Among 11 crystals of 5 elements, one with an effective electron mass of 0.701 mₑ ± 0.040 mₑ is to be found. LDA calculations in the unnamed plane-wave code are made for one candidate at a time.

From earlier calculations, the following values of minimum direct gap are available for the candidates:

| candidate | structure | minimum direct gap (eV) |
|---|---|---|
| SrCaZr4Sn2O12 | I4/mmm | 3.089 |
| KLiTaNbO6 | R3 | 2.837 |
| LaZrAlPbO6 | F-43m | 3.144 |
| Ba2SrCaTi4O12 | I4/mmm | 1.858 |
| SrCaTiSnO6 | Pmm2 | 3.531 |
| NbAlSiGeO8 | I-4m2 | 3.854 |
| NaTaNbCuO6 | R3 | 0.889 |
| KNaTaNbO6 | R3 | 2.268 |
| YNbSiGeS8 | I-4m2 | 0.761 |
| SrCaHf4Sn2O12 | I4/mmm | 3.185 |
| LaAlSnPbO6 | F-43m | 3.405 |

For crystals of 5 elements, earlier results indicate that the effective electron mass is mostly larger when the minimum direct gap is larger. This trend was applied when selecting candidates.

1. The first candidate is SrCaHf4Sn2O12, for which 0.452 mₑ is obtained.
2. With the result below the target, NbAlSiGeO8 is calculated next, as its minimum direct gap of 3.854 eV is larger. This yields 1.543 mₑ.
3. Following a straight line through the last two results, a minimum direct gap of about 3.338 eV should fit. LaAlSnPbO6, with 3.405 eV, is the nearest remaining and gives 0.667 mₑ.

The target of 0.701 mₑ is met within the tolerance, so this crystal is the one that was looked for.